### Finding a crystal with a given work function among films with (010) faces

The candidates are 13 films with (010) faces. The goal is a work function of 4.850 eV, within 0.080 eV. We calculate the work function of one candidate after another, with PBEsol in GPAW. We already have the mean nearest-neighbour distance of each candidate from earlier calculations. They are listed below.

| candidate | crystal structure | film | mean nearest-neighbour distance (Å) |
|---|---|---|---|
| TiIrO4(010) | Cmmm | 9.7 Å | 1.9268 |
| Al3Ni2Pt(010) | Cmmm | 12.3 Å | 2.4930 |
| FeCo(010) | Cmmm | 4.0 Å | 2.3644 |
| HfTa3Nb2(010) | – | 14 Å, Hf at the surface | 2.7978 |
| Ba6SiGe3Pb2(010) | – | 8 Å, Pb at the surface | 3.0021 |
| BaScGa8(010) | C2/m | 9.2 Å | 2.6721 |
| ScVSiGe(010) | Pmc2_1 | 15.2 Å | 2.5137 |
| Pt3Se4S2(010) | C2/m | 11.1 Å | 2.3903 |
| TiPtSi2(010) | Pmn2_1 | 5.5 Å | 2.4893 |
| Ba3Al2Si2(010) | Immm | 5.0 Å | 2.8030 |
| TiAl2(010) | Cmmm | 6.0 Å | 2.7213 |
| NiPdSi2(010) | P2_1/m | 10.2 Å | 2.2944 |
| CuSe2(010) | Pnnm | 6.1 Å | 2.4228 |

Earlier results for films with (010) faces show that a larger mean nearest-neighbour distance mostly goes with a smaller work function. We use this to choose.

The calculation for HfTa3Nb2(010) comes first. It gives a work function of 4.634 eV. That is too low. So a crystal with a smaller mean nearest-neighbour distance is next: BaScGa8(010), with 2.6721 Å. It gives 3.817 eV. The result for BaScGa8(010) moved away from the target. This goes against the rule of thumb. So the mean nearest-neighbour distance is not all that counts. The search goes on. Since the result falls short of the target, I choose FeCo(010), with a smaller mean nearest-neighbour distance of 2.3644 Å. It yields 5.009 eV. A straight line through the last two results puts the target at a mean nearest-neighbour distance of about 2.4054 Å. Of those left, Pt3Se4S2(010) comes nearest, with 2.3903 Å. It gives 5.226 eV. Pt3Se4S2(010) went the wrong way, against the rule of thumb. The mean nearest-neighbour distance alone does not decide the result. We continue. With the result above the target, Al3Ni2Pt(010) is calculated next, as its mean nearest-neighbour distance of 2.4930 Å is larger. This yields 4.817 eV. This crystal matches the target. The search ends.